At which biaxial strain in the (100) plane does BaCl2 (Pnma) have a mean nearest-neighbour distance of 3.1164 Å? We accept a deviation of 0.0020 Å. The calculations use PBEsol in CP2K. Pick the setting from this list: -2.25, -1.5, -0.75 and 0 %. Other values cannot be run.

Run 1 is at -1.5 %. We get 3.0890 Å. The value so far is too low. Since stretching a crystal usually moves its atoms apart, we move to 0 %. It gives 3.1166 Å.

This is within the tolerance, so the search ends. An interpolation between the runs puts exactly 3.1164 Å at about -0.011 %.